Searching crystals of space group C2/m that contain oxygen for a target band gap

The task: find one of 10 crystals of space group C2/m that contain oxygen whose band gap is 1.55 eV, within 0.06 eV. We calculate candidates one by one with LDA (VWN) in FLEUR MaX-R8.1. The geometries are those relaxed with PBE, not with the method used for the values.

The table gives the known mean atomic mass of each candidate.

| candidate | mean atomic mass (u) |
|---|---|
| Li3Al2GaO6 | 20.0 |
| InCu7O4 | 52.0 |
| FeRuBi2O6 | 67.1 |
| GeSn3O8 | 46.4 |
| ZnCd3O4 | 58.3 |
| HfSn3O8 | 55.2 |
| Sr2ZrRuO6 | 46.4 |
| FeRuSb2O6 | 49.6 |
| ZrRuPb2O6 | 70.3 |
| SiSn3O8 | 42.7 |

The choice follows a trend from earlier results for crystals of space group C2/m that contain oxygen: a higher mean atomic mass mostly comes with a smaller band gap.

First we calculate ZrRuPb2O6. We get 0.00 eV. The value falls short. We choose HfSn3O8, whose mean atomic mass of 55.2 u is lower. The calculation yields 1.55 eV. That matches the target of 1.55 eV, and we stop here after two runs.